### Locating a desired value of formation energy among crystals that contain hafnium

To find which of 9 crystals that contain hafnium reaches a formation energy of -0.45 eV/atom to within 0.08 eV/atom, candidates were calculated in turn using PBE as implemented in VASP. Earlier calculations give the mean nearest-neighbour distance for each candidate, as shown below.

```
candidate    structure  mean nearest-neighbour distance (Å)
Hf3Ge3N8           P-6                                 1.92
Hf2TiCrN4         P2/m                                 2.17
ScHf3Al12         P4mm                                 2.84
ZrHfTiPb3O9         Cm                                 2.08
Hf3TiCN3          I4mm                                 2.22
HfTiGe2           Amm2                                 2.66
EuHfTiPbO6       F-43m                                 2.16
ZrHfW4           F-43m                                 2.86
Zr5HfN6          P-6m2                                 2.29
```

Earlier results for crystals that contain hafnium show that those with a larger mean nearest-neighbour distance mostly have a higher formation energy, and this trend guided the choice. A calculation for EuHfTiPbO6, the first candidate, yields -2.83 eV/atom. Since the value falls short of the target, the next candidate is ZrHfW4, whose mean nearest-neighbour distance is larger at 2.86 Å. Its result is -0.16 eV/atom. A straight line through the last two results puts the target at a mean nearest-neighbour distance of about 2.78 Å. Of the remaining candidates, ScHf3Al12 comes closest with 2.84 Å, and it gives -0.41 eV/atom. This crystal is therefore the one that was sought, and the search ended there.